We sought which of 16 crystals that contain tin has a bulk modulus of 85 GPa, within 4 GPa, calculating the bulk modulus one candidate at a time with PET-OMat-S in UPET. From earlier calculations, the volume per atom is available for all candidates. These values are listed below.

```
candidate,volume per atom (Å³)
Ti4Ni4Si2GeSn (Pm),14.3
Si8GeSn3 (P1),24.0
GeSnPbC (Pmm2),24.5
InNi9Sn2 (P-6m2),14.1
Si6GeSn2C3 (P1),17.7
CoCu2Sn (Pmmn),13.7
ZrCo2SnH6 (Amm2),8.7
GeSn2Pb (I2_12_12_1),35.1
Sn2PbSe2S (P-3m1),27.5
Ge3Sn2S5 (C2/m),22.2
Si4Ge5Sn (Cm),23.4
Si8GeSn3 (P31m),24.3
Cu2Au2SnSb (I4mm),18.9
Mn3Ni3Sn2 (P4mm),13.8
CoNiCuAgSn4 (Pm),19.3
Na2In3Sn2Pb (Pmmm),27.3
```

Among crystals that contain tin, a larger volume per atom has mostly gone with a lower bulk modulus in earlier results, and the choice of candidates is guided by this. Calculated first, CoCu2Sn has a bulk modulus of 130 GPa. With the result above the target, we turned to Ge3Sn2S5, whose volume per atom of 22.2 Å³ is larger, and found 46 GPa. On a linear estimate, the target should be met at a volume per atom near 18.3 Å³. Cu2Au2SnSb, with a volume per atom of 18.9 Å³, is the nearest of the remaining crystals and gives 89 GPa. As this value agrees with 85 GPa within the tolerance, this is the crystal sought, and the search ends here.